We now use CP2K and PBEsol to find out at what biaxial strain in the (0001) plane the minimum direct gap of Li2NbBiO6 (R-3) comes to 1.47 eV, allowing a tolerance of 0.02 eV. A separate method, PBE, was used to relax the crystal structures before these calculations were run. We are limited to a fixed set of settings here, namely 0, +1.5, +3 and +4.5 %, so no other values can be chosen.

A first run at 0 % returns 1.56 eV. Our first run sat at one end of the range of settings, and the value it gave was too high. The only way forward is towards the other end, so we try +1.5 % next and obtain 1.47 eV. This lies within the tolerance, so the search is finished after two runs.